### ZnSe (zinc blende): adjusting isotropic strain to reach a required shortest interatomic distance

In this example, runs with LDA in the unnamed code are made at different settings of isotropic strain until the shortest interatomic distance of ZnSe (zinc blende) lies within 0.005 Å of 2.365 Å. Runs can be carried out at -3, -2.5, -2, -1.5, -1, -0.5, 0, +0.5, +1, +1.5, +2, +2.5 and +3 %, and at no other setting.

A first calculation at -3 % gives 2.338 Å. The value so far is too low. Since stretching the lattice lengthens the bonds, the next setting is -1 %, which gives 2.387 Å. A straight line through the last two points puts the target near -1.90 %. We run at -2 %, the nearest available setting, and obtain 2.363 Å. This is within the tolerance, so the search ends.